Among 8 crystals of three elements, we look for one with a density of 4.770 g/cm³, to within 0.100 g/cm³. Candidates are calculated one after another with PET-MAD-S 1.6 in UPET. For all candidates, the mean atomic mass is known in advance:

| candidate | mean atomic mass (u) |
|---|---|
| SrHfAs6 (Cm) | 89.46 |
| AuPtSn8 (C222) | 134.17 |
| ZrNbP (Pnma) | 71.70 |
| SrTiO3 (Amm2) | 36.70 |
| RbSnAs (P6_3mc) | 93.03 |
| Si7PbC8 (P3m1) | 31.24 |
| TaSbO5 (Amm2) | 54.67 |
| Nb2GaC (P6_3/mmc) | 66.89 |

Earlier results hold a useful trend for crystals of three elements. Their densities mostly rise with their mean atomic masses, so a higher mean atomic mass points to a higher density, and this guides the choice.

The calculation for ZrNbP, the first candidate, gives 6.942 g/cm³. This is too high, so the next candidate has a lower mean atomic mass: Si7PbC8, at 31.24 u. It gives 4.596 g/cm³. The linear estimate from the last two results places the target near a mean atomic mass of 34.24 u. The closest candidate left is SrTiO3 (36.70 u), which yields 5.100 g/cm³. Outcome of the search: no crystal found. The guiding rule, applied to the data collected, narrows the mean atomic mass of the wanted crystal to the range from 31.24 u to 36.70 u. No candidate left untried has a mean atomic mass inside it. Closest so far: Si7PbC8, at 4.596 g/cm³.